Finding a crystal with a chosen bulk modulus among crystals of 5 elements

This search looks among 11 crystals of 5 elements for one whose bulk modulus is 174.54 GPa within 6.00 GPa, calculating candidates one by one with PET-MAD-S 1.6 in UPET.

Earlier calculations provide the mean nearest-neighbour distance for every candidate, as summarised below.

| candidate | structure | mean nearest-neighbour distance (Å) |
|---|---|---|
| HfSiGePbO8 | P-1 | 1.87 |
| Al5Ga2InSb2As6 | Pm | 2.49 |
| AlAuPt10AsP | Pmm2 | 2.53 |
| Al4In4Sb3AsP4 | R3m | 2.47 |
| ZnCdCu4Sn2S8 | C2 | 2.33 |
| AlGa4InAs2P4 | Cm | 2.39 |
| Hf3SnTeSe2S5 | Cm | 2.60 |
| Mg3Zn6Cd3Se8S4 | Cm | 2.43 |
| Si4GeSnPbC5 | Pm | 1.97 |
| HfSi2Ge2SnN8 | Pm | 1.81 |
| ScAlIn4As2N4 | P3m1 | 2.22 |

Earlier results for crystals of 5 elements show that those with a larger mean nearest-neighbour distance mostly have a lower bulk modulus, and this guided the choice of candidates.

1. The first calculation, for Hf3SnTeSe2S5, yields 43.01 GPa.
2. With the result too low, the search moves to Si4GeSnPbC5, whose mean nearest-neighbour distance of 1.97 Å is smaller, and obtains 143.96 GPa.
3. To raise the result, we choose a crystal with a smaller mean nearest-neighbour distance, HfSi2Ge2SnN8 at 1.81 Å, which gives 178.21 GPa.

Its value matches the target of 174.54 GPa within the tolerance, so this crystal is the one the search was looking for.